## Screening crystals that contain bismuth by formation energy

Which of 11 crystals that contain bismuth has a formation energy of −1.202 eV/atom, to within 0.100 eV/atom? The formation energy is calculated for one candidate at a time, with MACE-MPA-0 in MACE.

Earlier calculations have already provided the mean nearest-neighbour distance for all the candidates, which are listed here.

\begin{tabular}{lrr}
\hline
candidate & structure & mean nearest-neighbour distance (Å) \\
\hline
Mg4PbBi2P2 & P4/mmm & 2.721 \\
Ba2NbBiO6 & Fm-3m & 2.267 \\
Bi4SbIO4 & C2/m & 2.507 \\
Ca2NbBiO6 & Pmm2 & 2.070 \\
BaSrInBiSe6 & F-43m & 2.910 \\
Bi2Sb2Te3Se3 & Pm & 2.781 \\
CaBi2O6 & Pmn2\_1 & 2.157 \\
Ca2TaBiO6 & C2/m & 2.112 \\
LaMgBiSb & P4/nmm & 3.155 \\
GaBi & R-3m & 3.268 \\
CsNa2Bi & Heusler & 3.583 \\
\hline
\end{tabular}

In earlier results for crystals that contain bismuth, crystals with a larger mean nearest-neighbour distance have usually had a higher formation energy. The search makes use of this trend.

Our first candidate, GaBi, gives 0.131 eV/atom. To bring the value down, we pick a crystal with a smaller mean nearest-neighbour distance: Bi4SbIO4, at 2.507 Å. This gives −0.960 eV/atom. The last two results, joined by a straight line, point to a mean nearest-neighbour distance near 2.338 Å. We therefore try Ba2NbBiO6 (2.267 Å), the nearest remaining candidate, and obtain −2.569 eV/atom. After three runs, the search stops without a match. Judging by the results so far and the rule that guided the search, the crystal we want should have a mean nearest-neighbour distance between 2.267 Å and 2.507 Å, but none of the untried candidates falls in that range. The closest result was that of Bi4SbIO4, at −0.960 eV/atom.